To settle which share of Se replaced by P yields a lattice parameter c of 8.7305 Å for ZrHfSe4 (P2_1/m), within 0.0050 Å, a series of PBE+D3(BJ) calculations was run in VASP. Runs are available at 0, 4.17, 6.25 and 12.5 % and at no other settings.

The search begins at 0 %, where the result is 8.8509 Å.

The search began at the edge of the range, where the result turned out too high. That narrowed the options to settings on one side only, and the following run, with 4.17 %, gives 8.7956 Å.

Fitting a straight line to the last two points puts the target near 9.1 %. At 6.25 %, the nearest setting available, the result is 8.7272 Å.

This is within the tolerance of the target value, so no further runs are needed.

The following table brings all of the runs together, keeping the order in which they were done.

| share replaced (%) | c (Å) |
|---|---|
| 0 | 8.8509 |
| 4.17 | 8.7956 |
| 6.25 | 8.7272 |